Target for this search: a density of 3.78 g/cm³ for Si4GeC5 (P3m1), within 0.01 g/cm³, set by choosing the biaxial strain in the (0001) plane. The runs are done with PET-MAD-S 1.6+D3(BJ) in UPET. The available settings are -0.5, 0, +0.5 and +1 %, and runs at settings in between are not possible.

At 0 %, the first result is 3.86 g/cm³.
So far the result is too high. It is known that stretching a crystal usually lowers its density. Following this, the search moves to +1 % and obtains 3.79 g/cm³.
That is close enough to 3.78 g/cm³, and the search stops after two runs.